In this section, the pressure was sought at which the maximum zone-centre phonon frequency without LO shift of BaSrTi2O6 (Pmm2) reached 773.4 cm⁻¹ to within 3.0 cm⁻¹. The runs were made with PBEsol in VASP 6.6.1. No settings other than 0, 3, 6 and 9 GPa could be used for the runs.

The first run, at 0 GPa, gave 716.6 cm⁻¹. A value that was too low came from the first run, which had used the outermost setting. This left settings on a single side, and the run with 6 GPa that came next gave 754.4 cm⁻¹.

By a linear estimate through the last two points, the target lay at about 9.0 GPa. At 9 GPa, the nearest setting that could be used, the result was 772.6 cm⁻¹. This result met the target of 773.4 cm⁻¹ within the tolerance, which ended the search after three runs.